The aim is to determine at which biaxial strain in the (0001) plane the minimum optical phonon frequency of NaCNO (R3m) reaches 111.65 cm⁻¹, within 0.70 cm⁻¹. This is addressed with calculations at the PBEsol level in VASP 6.6.1. Calculations are available only at -2.4, -1.2, 0, +1.2 and +2.4 %.

Initially, a run is made at 0 %. It returns 117.27 cm⁻¹. This is above the target. As a single run does not show which direction to take, a second run is made at +2.4 %. It gives 108.72 cm⁻¹. On a linear estimate from the last two points, the target would be met at about +1.6 %. A run at +1.2 %, the nearest setting available, gives 111.58 cm⁻¹. This satisfies the tolerance. The search therefore ends, having required three runs in total.